Locating the biaxial strain in the (0001) plane at which Li2TaNbO6 (R-3) attains a required volume per atom

This section describes a search for the biaxial strain in the (0001) plane at which the calculated volume per atom of Li2TaNbO6 (R-3) equals 10.25 Å³ within 0.04 Å³. All runs used PBEsol as implemented in VASP. Runs are available at -4.5, -3, -1.5 and 0 % and at no other settings.

A calculation at 0 % gives a value of 10.58 Å³.

The value obtained so far is too high. Since stretching a crystal usually gives it more volume, the next run was made at -3 %, which gives 10.17 Å³.

The results at -3 % and 0 % enclose the target. A run at the intermediate setting -1.5 % gives 10.37 Å³.

Neither -3 % nor -1.5 %, which are neighbours among the available settings, gives a result within the tolerance, although the target of 10.25 Å³ lies between the two. The closer is -3 %, at 10.17 Å³. A straight-line estimate between the two results places the target at approximately -2.4 %.